At which pressure does the volume per atom of Li2O (antifluorite) reach 7.803 Å³, within 0.020 Å³? Calculations with rigid-ion Morse in LAMMPS answer this. Runs can only be done at 0, 2, 4 and 8 GPa. Nothing in between is available.

At 0 GPa, the first calculation yields 8.235 Å³. We know that pressure lowers the volume per atom. With the value so far too high, the next setting to try is 2 GPa. It gives 8.111 Å³. A straight line through the last two runs reaches the target at about 7.0 GPa. The nearest available setting is 8 GPa, which gives 7.802 Å³. That is close enough to the target of 7.803 Å³, so the search stops here after three runs.